**Progress report: searching crystals that contain molybdenum for a chosen formation energy**

Using r2SCAN in the unnamed code, we calculate the formation energy of 15 crystals that contain molybdenum one at a time until we find one at −0.3792 eV/atom, within 0.0500 eV/atom.

The table below lists the mean nearest-neighbour distance of each candidate, taken from earlier calculations.

| candidate | structure | mean nearest-neighbour distance (Å) |
|---|---|---|
| Ta3Mo | Cmcm | 2.7998 |
| Ti2NbMoSi4 | Pmm2 | 2.6129 |
| Hf3W3Mo2N8 | Pm | 2.1898 |
| WMo2 | I4/mmm | 2.7332 |
| CoWMo2Si8 | Immm | 2.5353 |
| Ti2WMoO8 | Cm | 1.8727 |
| MoN | P6_3/mmc | 2.1559 |
| NbCo6Mo | P4/mmm | 2.5262 |
| HfMo2 | cubic Laves | 2.8225 |
| WMo | C2/m | 2.7336 |
| MoP | WC type | 2.4533 |
| Ti2MoCN2 | P3m1 | 2.1077 |
| WMoSe6 | P4/n | 2.3457 |
| MoP | P6_3/mmc | 2.4503 |
| Ni5RhMo2 | Amm2 | 2.5127 |

We let earlier results guide the search. For crystals that contain molybdenum, those with a larger mean nearest-neighbour distance have mostly shown a higher formation energy.

The search begins with WMo, with a formation energy of −0.0006 eV/atom. The target lies lower, so we went to a crystal with a smaller mean nearest-neighbour distance: Ti2NbMoSi4, at 2.6129 Å, which gives −0.3509 eV/atom. That matches the target of −0.3792 eV/atom within the tolerance, and the search ends after two runs.